Aim: the strain along [0001] under uniaxial stress that brings the uniaxial stress of Mg2ZnO3 (P-3m1) to 3.203 GPa, within 0.500 GPa. Method: PBEsol in the unnamed plane-wave code. The set of settings I can compute is fixed to -1.6, -0.8, +0.8 and +1.6 %, and no other setting can be checked.

I begin with a run at −1.6 % and obtain −4.655 GPa. The result so far is too low. Since more stretching needs more tensile stress, I move to +0.8 %, which gives 2.337 GPa. Moving in the same direction, I run next at +1.6 % and obtain 4.679 GPa. The search ends without a match. Neighbouring settings +0.8 % and +1.6 % bracket the target of 3.203 GPa, yet both results stay outside the tolerance. I record +0.8 % as the closest, with 2.337 GPa, and note that linear interpolation puts the target at about +1.10 %.